The task is to find the biaxial strain in the (0001) plane at which the in-plane stress of ScIn3N4 (P3m1) reaches 2.01 GPa, within 0.40 GPa. PBEsol calculations in GPAW 26.7.0 provide the answer. The setup permits calculations at -1.6, -0.8, +0.8 and +1.6 % and at no other settings.

The first run, at +1.6 %, gives 3.59 GPa. The current result is too high, and more stretching needs more tensile stress. The search therefore tries +0.8 % next and obtains 1.87 GPa. That meets the target of 2.01 GPa within the tolerance, and the search stops.